## Screening crystals of space group F-43m that contain cobalt by density of states near the Fermi level

Target: a density of states near the Fermi level of 0.95 states/eV per atom, within 0.04 states/eV per atom. Candidates: 13 crystals of space group F-43m that contain cobalt. Each is calculated in turn with PBE in FLEUR. Atomic positions and cells were first relaxed with PBEsol. Known mean atomic mass of the candidates:

\begin{tabular}{lr}
\hline
candidate & mean atomic mass (u) \\
\hline
NbCo4W & 85.41 \\
NbCo4Mo & 70.76 \\
TaNbCo4 & 84.93 \\
InCoNiCu & 74.00 \\
AlCoNiCu & 52.04 \\
CoNiCuRu & 70.56 \\
MnFeCoGe & 60.59 \\
MnGaFeCo & 59.86 \\
TiCo4W & 77.91 \\
GaCoNiCu & 62.72 \\
NbFeCoSi & 58.94 \\
MnInFeCo & 71.13 \\
AlCoNiRu & 61.42 \\
\hline
\end{tabular}

Among crystals of space group F-43m that contain cobalt, a higher mean atomic mass has mostly gone with a higher density of states near the Fermi level in earlier results. The choice follows this trend.

For InCoNiCu, the first candidate, the density of states near the Fermi level comes out as 1.40 states/eV per atom. Above the target. AlCoNiRu has a lower mean atomic mass, 61.42 u, and gives 0.95 states/eV per atom. This is the crystal that was looked for, so the search ends.